## Search over shear strain ε_xz for a chosen shortest interatomic distance of Ga2O3 (corundum)

The shortest interatomic distance of Ga2O3 (corundum) depends on the shear strain ε_xz, and LDA runs in the unnamed plane-wave code are used to find where it reaches 1.908 Å, within 0.001 Å. The workflow accepts 0, +0.4, +0.8, +1.2, +1.6 and +2 % as settings and no others.

The search starts at 0 %, where the result is 1.911 Å.

With the first run at an end of the range and its value too high, only one direction is left to explore. The workflow continues with +0.8 %: 1.905 Å.

Drawing a straight line through the last two results puts the target near +0.40 %. The next run uses +0.4 % and gives 1.908 Å.

This is within the tolerance of the target, and the search ends after three runs.